The task: among 9 sheets that contain antimony, find one with an electron affinity of 4.269 eV, within 0.030 eV. Each candidate takes a PBE+D3(BJ) calculation in CP2K, run one after another.

We start from the mean nearest-neighbour distance values of the candidates, which come from earlier calculations:

```
candidate            form  mean nearest-neighbour distance (Å)
Bi3SbTe6     single layer                               3.0719
SbI3         single layer                               3.0656
BiSbTe2Se        3 layers                               3.0171
BiSb3Te2Se4      2 layers                               2.8669
Sb2Te2Se     single layer                               2.9954
Sb2Se3           3 layers                               2.8481
Sb2TeSe2         2 layers                               2.8952
BiSbTe3          3 layers                               3.0744
Sb2Te3           3 layers                               3.0475
```

Earlier results for sheets that contain antimony show that those with a larger mean nearest-neighbour distance mostly have a smaller electron affinity. We use this to guide the choice.

1. The calculation for Sb2TeSe2, the first candidate, gives 5.024 eV.
2. Too high. We pick a crystal with a larger mean nearest-neighbour distance, SbI3 (3.0656 Å), and get 3.798 eV.
3. Draw a straight line through the last two results: it reaches the target at a mean nearest-neighbour distance of about 3.0001 Å. Among those left, Sb2Te2Se with 2.9954 Å is nearest. Its result is 4.282 eV.

This is the crystal we were looking for.